### Matching a wanted Young's modulus within crystals that contain ruthenium

Which of 9 crystals that contain ruthenium has a Young's modulus of 204.53 GPa, within 2.00 GPa? The Young's modulus is computed one candidate at a time with PET-OMat-S+D3(BJ) in UPET.

Previous calculations provide the formation energy for each candidate, listed below.

| candidate | structure | formation energy (eV/atom) |
|---|---|---|
| NbRuSb | half-Heusler | -0.38 |
| RuSe2 | Pnnm | -0.45 |
| AlGa3Ru2 | C2 | -0.48 |
| Ru4SiGe3 | R3 | -0.41 |
| NbRuP | half-Heusler | -0.52 |
| NbRuBi | half-Heusler | -0.01 |
| Al3GaRu2 | C2 | -0.62 |
| AlGaRu | Fdd2 | -0.56 |
| NbRuAs | half-Heusler | -0.42 |

Earlier results for crystals that contain ruthenium show that a higher formation energy mostly goes with a lower Young's modulus, which guides the choice here.

First up: AlGaRu, giving 233.96 GPa. Since the value is too high, the next candidate is NbRuAs, whose formation energy is higher (-0.42 eV/atom). Result: 173.19 GPa. A straight line through the last two results puts the target at a formation energy of about -0.49 eV/atom. Closest among those left is AlGa3Ru2 (-0.48 eV/atom), which gives 223.51 GPa. Joining the last two results by a straight line, the target falls at a formation energy of about -0.46 eV/atom. Next is RuSe2, at -0.45 eV/atom: 203.92 GPa. That is the one, so no further candidates need to be checked.